At what biaxial strain in the (0001) plane does Si7SnC8 (P3m1) reach a strain normal to the plane of 0.185 %, to within 0.030 %? Calculations with r2SCAN in GPAW 26.7.0 answer this. Only the settings -1.6, -0.8, +0.8 and +1.6 % are available for runs.

Starting at +0.8 %, the result is -0.158 %. The current value is too low. It is known that a crystal that is stretched in a plane usually gets thinner across it, so -1.6 % is the sensible next step. The run at -1.6 % gives 0.334 %. A straight line through the last two runs reaches the target at about -0.87 %. The nearest available setting is -0.8 %, which gives 0.166 %. This meets the target of 0.185 % within the tolerance, so no further runs are needed.